Using the unnamed code and PBEsol, we look for the uniaxial strain along z at which the calculated pressure of HfB2 (P6/mmm) equals -4.8 GPa, allowing a deviation of 0.4 GPa. Only -3, -2, -1.5, -1, -0.5, +0.5, +1, +1.5, +2, +2.5 and +3 % are available as settings for the runs, and any answer must be chosen from among them.

As a starting point we take -1 %, and the result is 2.5 GPa.
Our current result is too high, and we know that stretching a crystal lowers the pressure in it. This tells us which side of the range to search, and the next run, with +0.5 %, gives -1.2 GPa.
A linear estimate from the last two runs puts the target at roughly +1.96 %. The nearest setting available is +2 %, which gives -4.6 GPa.
This result is within the tolerance, which completes the search.